The goal is a mean nearest-neighbour distance of 2.0529 Å, to within 0.0300 Å, among 13 crystals that contain hafnium. Candidates are calculated one after another with PET-OMat-S in UPET 0.3.1.

The table gives the known mean atomic mass of every candidate.

```
candidate           mean atomic mass (u)
La2Hf2O7 (Fd-3m)                   67.89
ZrHf3Si4Ge4 (C222)                 85.80
HfVRu2O8 (P-4m2)                   46.63
HfTiVN3 (P-3m1)                    53.22
HfTi2VO8 (P422)                    37.76
HfGe2Sn (R3m)                     110.61
HfSnSe4 (P-4m2)                   102.18
Hf2TiWO8 (Pm)                      59.72
HfO2 (rutile)                      70.16
Zr2Hf3 (C2/m)                     143.58
Hf2TiVO8 (C2/m)                    48.65
Zr2HfS6 (Immm)                     61.48
Hf3Mo2N5 (R-3m)                    79.74
```

The mean atomic mass serves as a guide here, since earlier results for crystals that contain hafnium show that a higher mean atomic mass mostly comes with a larger mean nearest-neighbour distance.

We start with ZrHf3Si4Ge4 and obtain 2.6889 Å.

Too high, so next comes a crystal with a lower mean atomic mass: HfTi2VO8, at 37.76 u. It gives 1.9274 Å.

A straight line through the last two results puts the target at a mean atomic mass of about 45.68 u. Nearest among the rest is HfVRu2O8 (46.63 u), which gives 1.9805 Å.

A straight line through the last two results gives a target mean atomic mass of about 58.72 u. Hf2TiWO8, at 59.72 u, is the closest one left and yields 2.0389 Å.

That is the crystal sought. Search complete after four runs.